Here the goal is a maximum zone-centre phonon frequency without LO shift of 326.5 cm⁻¹ for KNaAl2Te4 (I422), within 0.9 cm⁻¹, and the setting to vary is strain along [001] under uniaxial stress. All runs use PBEsol in the unnamed plane-wave code. Settings other than -3, -1.5, 0, +1.5 and +3 % could not be run, so only those values are covered.

At 0 %, the first calculation comes out at 334.7 cm⁻¹. To see which way to go from a value that is too high, a second run at −3 % is needed. It gives 343.3 cm⁻¹. Drawing a straight line through the last two points puts the target near +2.9 %. At +3 %, the closest setting available, the result is 326.2 cm⁻¹. Close enough: the result is within tolerance, and three runs were needed in total.